Share of Sb replaced by As as a control on the mean nearest-neighbour distance of AlSb (zinc blende)

Calculations with MACE-MPA-0 in MACE 0.3.16 are used to determine the share of Sb replaced by As at which AlSb (zinc blende) has a mean nearest-neighbour distance of 2.58 Å, to within 0.01 Å. No settings other than 0, 25, 50, 75 and 100 % were considered in the runs.

The search opens with a run at 0 %, which gives 2.69 Å. With the extreme setting already giving too high a value, the search can only proceed in one direction. The next run therefore uses 50 %, and the value it gives is 2.54 Å. A linear estimate from the last two results places the target near 37 %. We therefore run at 25 %, the closest available setting, and obtain 2.58 Å. This meets the target of 2.58 Å within the tolerance, which concludes the search after three runs.